Which strain along [1-100] under uniaxial stress gives AlGa6As7 (R3m) a uniaxial stress of 1.3 GPa, within 0.3 GPa? We find out by calculation with PET-OMAD-S in UPET. Only the settings -3, -1.5, +1.5 and +3 % are open to us.

At +3 %, the first run yields 2.9 GPa. At this point the value is too high. A known fact helps here: more stretching needs more tensile stress. It points the search toward -1.5 %. The value for -1.5 % is -1.5 GPa.

A linear estimate from the last two runs points to about +1.4 %. The closest setting we can use is +1.5 %. The result there is 1.5 GPa. That result is close enough to the target of 1.3 GPa. The search stops here.

All runs so far are collected below in the order in which they were carried out.

```json
[
  {"strain (%)": 3, "uniaxial stress (GPa)": 2.9},
  {"strain (%)": -1.5, "uniaxial stress (GPa)": -1.5},
  {"strain (%)": 1.5, "uniaxial stress (GPa)": 1.5}
]
```